Calculations at the GFN1-xTB level in tblite were used to locate the pressure at which Si2Ge2Sn (R3m) attains a density of 4.33 g/cm³, to within 0.01 g/cm³. Runs can be carried out only at 0, 1, 2 and 4 GPa, with no intermediate settings.

Starting at 0 GPa, we obtain 4.27 g/cm³. So far the value is too low. It is known that pressure raises the density, and the search therefore continues with 2 GPa, for which we obtain 4.39 g/cm³. According to a linear estimate from the last two runs, the target is reached at about 1.0 GPa. At 1 GPa, the closest available setting, we find 4.33 g/cm³. The value is within the tolerance, which ends the search.